To find the biaxial strain in the (0001) plane at which AlGaSbAs (R3m) has a strain normal to the plane of -1.1 % (within 0.1 %), I ran a series of PET-MAD-S 1.6 calculations with UPET. Only -3, -1.5, +1.5 and +3 % are available as settings for the runs.

A first calculation at +3 % comes out at -1.4 %.

At this point the result is too low. We know that a crystal that is stretched in a plane usually gets thinner across it, so the search moves to -1.5 %, and that run gives 0.7 %.

The target is bracketed by the runs at -1.5 % and +3 %. Trying +1.5 %, which lies between the two, gives -0.7 %.

No available setting hits the target. The neighbouring settings +1.5 % and +3 % bracket -1.1 %, yet both miss it by more than the tolerance, with +3 % coming closest at -1.4 %. Interpolating linearly between them puts the target at roughly +2.4 %.

To keep track of everything, I have put all the runs in one table, in the order they were done.

| strain (%) | normal strain (%) |
|---|---|
| 3 | -1.4 |
| -1.5 | 0.7 |
| 1.5 | -0.7 |